Goal: a minimum optical phonon frequency of 150.48 cm⁻¹ for PtSe2 (CdI2 type), within 0.50 cm⁻¹, by adjusting the biaxial strain in the (0001) plane. All runs use PBE+D3(BJ) in the unnamed code. Only the following settings can be used for a run: 0, +1, +2 and +3 %.

At 0 %, the first calculation yields 160.23 cm⁻¹. Because the first run, at the end of the range, gave a value that was too high, I could only move in one direction. I chose +2 % and obtained 153.91 cm⁻¹. From the last two runs, a linear estimate gives roughly +3.1 %. I use +3 %, as close as the settings allow, and get 150.27 cm⁻¹. With that, the target is met and no further runs are needed.